To find a crystal among 11 crystals that contain oxygen with a static permittivity of 20.6 (within 0.4), candidates were calculated one after another at the PBEsol level using VASP. Table entries below give the minimum direct gap of each candidate as known from earlier calculations.

| candidate | minimum direct gap (eV) |
|---|---|
| In3BiO6 (R3) | 2.287 |
| LuScO3 (P2_1/m) | 4.070 |
| MgSc2O4 (R3m) | 3.297 |
| YAl3O6 (R3) | 4.994 |
| LiAlC2O6 (R-3) | 5.276 |
| SrMgTi2O6 (P4mm) | 2.291 |
| ZrHfSi2O8 (I-4) | 4.521 |
| Y2TaNbO8 (P2) | 3.808 |
| RbYO2 (R-3m) | 3.729 |
| GeTeO4 (Cmmm) | 1.626 |
| ZnWO4 (P2/c) | 2.843 |

The choice among the candidates is guided by earlier results for crystals that contain oxygen, in which a larger minimum direct gap mostly came with a lower static permittivity. The first candidate is Y2TaNbO8, with a calculated static permittivity of 16.7. The value lies below the target, and the next candidate, RbYO2, has a smaller minimum direct gap of 3.729 eV. It yields 15.3. The result for RbYO2 runs counter to the rule of thumb and lies further from the target, so the minimum direct gap does not settle the matter by itself. Being too low, this led us to a candidate with a smaller minimum direct gap, namely MgSc2O4 (3.297 eV), for which the calculation gives 20.4. This matches the target of 20.6 within the tolerance, so this crystal is the one in question.